To find the biaxial strain in the (100) plane that brings the mean nearest-neighbour distance of CaYPS (P4/mmm) to 2.799 Å (within 0.002 Å), I ran a series of PBEsol calculations in GPAW 26.7.0. The only settings I can do runs at are -2.4, -1.6, -0.8 and 0 %.

At -1.6 % the first calculation gives 2.776 Å.

The current value is too low. I went to -0.8 % because stretching a crystal usually moves its atoms apart, and that run returned 2.798 Å.

That falls inside the tolerance, and the search took two runs in total.